This search runs through 12 titanium vacancies one by one. It stops at a defect formation energy of 2.6 eV, within 0.2 eV. All calculations use PBEsol in the unnamed plane-wave code. Known values of the outward shift of the neighbours, from earlier calculations, are as follows:

```
candidate   crystal structure                                              defect  mean outward shift of neighbours (Å)
TiCdNi                  P-62m                        Ti vacancy, cell of 26 atoms                                   0.0
Ti3CN2                   C2/m          Ti vacancy (site 2 of 4), cell of 35 atoms                                   0.1
TiTaW                    Imma                        Ti vacancy, cell of 35 atoms                                  -0.2
TiW                    P2_1/m                        Ti vacancy, cell of 31 atoms                                   0.0
SrTiO3               P6_3/mmc          Ti vacancy (site 1 of 2), cell of 29 atoms                                   0.1
TiVRuC                  P-3m1                        Ti vacancy, cell of 31 atoms                                   0.0
Hf3Ti3C2N4                 Cm  Ti vacancy (next to 3 C and 3 N), cell of 35 atoms                                   0.1
HfTi                       Cm          Ti vacancy (site 3 of 3), cell of 35 atoms                                   0.0
ThTiB4                   Cmmm                        Ti vacancy, cell of 23 atoms                                   0.0
TiNbB2                   Amm2                        Ti vacancy, cell of 27 atoms                                   0.0
HfTiSi4                  F222                        Ti vacancy, cell of 35 atoms                                   0.0
TiS2                        –                 Ti vacancy, sheet, cell of 47 atoms                                   0.0
```

Among titanium vacancies, a larger outward shift of the neighbours mostly goes with a higher defect formation energy. Earlier results show this. The choice of candidate follows it. The Ti vacancy in SrTiO3 is calculated first. It gives 14.3 eV. The result exceeds the target. So the search moves to a smaller outward shift of the neighbours, picking the Ti vacancy in TiTaW (-0.2 Å). The result is 2.7 eV. This crystal fits the requirement. No further candidates are needed.